This section identifies which of 13 crystals that contain lanthanum has a density of states near the Fermi level of 0.781 states/eV per atom, within 0.030 states/eV per atom. The density of states near the Fermi level is calculated for one candidate at a time with revPBE in FLEUR MaX-R8.1. A relaxation with PBEsol preceded these calculations and supplied the crystal structures. The candidates and their previously known mean atomic mass are as follows.

```
candidate   structure  mean atomic mass (u)
LaNi2P2        I4/mmm                    64
La2Ni2I         P-6m2                   104
La6ZnSiC2      P4/mmm                    95
LaAg        CsCl type                   123
LaRu2Si2       I4/mmm                    79
LaIrSi3          I4mm                    83
LaIn3      Cu3Au type                   121
La6ZnPbC2      P4/mmm                   113
La2Co2I         P-6m2                   105
LaZn5          P6/mmm                    78
LaB6            Pm-3m                    29
La2MnAlO6        C2/m                    46
LaCrGe3      P6_3/mmc                    82
```

Earlier calculations on crystals that contain lanthanum indicate that mean atomic mass and density of states near the Fermi level mostly rise together: a higher mean atomic mass usually accompanies a higher density of states near the Fermi level. The candidates are chosen accordingly. The first candidate is LaZn5, with a density of states near the Fermi level of 0.384 states/eV per atom. This is too low, so a crystal with a higher mean atomic mass is taken next: La2Co2I, whose mean atomic mass is 105 u. It gives 0.763 states/eV per atom. This crystal is therefore the one sought, and the search ends.